This brief seeks the pressure that brings the minimum direct gap of LiCl (rock salt) to 8.028 eV within 0.020 eV, using r2SCAN+D3(BJ) in GPAW 26.7.0. Calculations are restricted to 0, 2.5, 5 and 7.5 GPa, with no values in between.

A first run at 0 GPa yields 7.456 eV. Too low at the first, end-of-range setting. That leaves settings on one side only. The next, 5 GPa, gives 8.015 eV. That meets the target of 8.028 eV within the tolerance, and the search stops after two runs.